Adjusting the strain along [001] under uniaxial stress to reach a wanted volume per atom in Ga2Au (antifluorite)

The task is to find the strain along [001] under uniaxial stress that brings the volume per atom of Ga2Au (antifluorite) to 19.003 Å³, within 0.007 Å³. Each run is a calculation with PBE+D4 in CP2K 2026.2. The allowed settings are -1.5, 0, +1.5 and +3 %, and no others.

At 0 %, the calculation gives 18.919 Å³. Physics helps here: stretching a crystal usually gives it more volume. The current value is too low. So we move to +3 %. Its result is 19.007 Å³. This lies within the tolerance, so we are done. A finer estimate by interpolation puts exactly 19.003 Å³ at about +2.86 %.